For CsI (CsCl type), the biaxial strain in the (110) plane giving an electronic permittivity of 3.30, within 0.01, was sought. The runs used PBE in VASP. Runs were available for -3.6, -2.4, -1.2 and 0 %, and only for these.

The search began at -1.2 %, which gave 3.23.

Too low so far. The direction could not be told from one run, so a run at -3.6 % was added, which gave 3.30.

This lay close enough to 3.30, and the search was ended after two runs.